This section looks for the pressure at which the volume per atom of SrCa5Li3Pt3 (Cm) comes to 28.5 Å³ (to within 0.1 Å³). The calculations use r2SCAN in the unnamed plane-wave code. The choice of settings is limited to 0, 0.5, 1 and 2 GPa, and no further values can be calculated.

The first run, at 0.5 GPa, gives 27.9 Å³.

As things stand the result is too low. We know that pressure lowers the volume per atom, and this points towards 0 GPa. That setting gives 28.5 Å³.

The value lies inside the tolerance, so the search finishes with two runs.